### Screening crystals of two elements for a prescribed volume per atom

The aim is to find, among 10 crystals of two elements, a crystal whose volume per atom equals 26.65 Å³ to within 0.60 Å³. Candidates are evaluated successively by CHGNet 0.3.0 calculations with the chgnet package.

Known values of mean atomic mass for the candidates are given below.

```
candidate    structure  mean atomic mass (u)
CuO           P4_2/mmc                    40
VSi2            I4/mmm                    36
NbRu3       Cu3Au type                    99
NiCu3       Cu3Au type                    62
ZnO           P4_2/mnm                    41
BP         zinc blende                    21
Zr5Te4            I4/m                   107
SiPb         rock salt                   118
Ti3Si           P4_2/n                    43
ScN           P6_3/mmc                    29
```

Among crystals of two elements, previous calculations indicate that a higher mean atomic mass generally accompanies a larger volume per atom, and the selection is made accordingly.

We begin with CuO, for which the volume per atom comes out as 11.12 Å³. With the result too low, SiPb is selected for its higher mean atomic mass (118 u). Its calculated value is 26.59 Å³. With this result, the desired crystal has been found after two runs in total.